## TiNbSi4 (F222): setting the volume per atom by way of the strain along [001] under uniaxial stress

Here the task is to find which strain along [001] under uniaxial stress gives TiNbSi4 (F222) a volume per atom of 14.54 Å³, within 0.01 Å³, and SevenNet-l3i5 calculations in SevenNet do the work. We're limited here, because the only settings available for a run are -1.5, -0.75, 0, +0.75 and +1.5 %.

Beginning at 0 %, the result is 14.50 Å³. What we have so far is too low. Physics helps here: stretching a crystal usually gives it more volume. Following that, the next setting is +1.5 %, and it gives 14.58 Å³.

The linear estimate from the last two runs is about +0.75 %. We take +0.75 %, as close as we can get, which gives 14.54 Å³. That result is within the tolerance, and the search ends.